Our task is to find the pressure at which SiH9C3Cl (P2_1/m) has a density of 1.22 g/cm³, within 0.01 g/cm³. We shall do this by running r2SCAN+D3(BJ) calculations in the unnamed plane-wave code. You cannot pick any setting you like, though. A run can be carried out at 0, 0.5, 1 and 1.5 GPa only.

At 1 GPa, the first run comes out at 1.31 g/cm³. At the moment the value is too high. It helps to recall that pressure raises the density. Following this, we choose 0.5 GPa, and the result is 1.26 g/cm³. A straight line through the last two runs reaches the target at about 0.10 GPa. The nearest setting available is 0 GPa, which gives 1.19 g/cm³. The settings 0 GPa and 0.5 GPa are neighbours, and the target of 1.22 g/cm³ lies between their results, but neither result is within the tolerance. The closest is 0 GPa, with 1.19 g/cm³. A straight line between the two results would reach the target at about 0.21 GPa.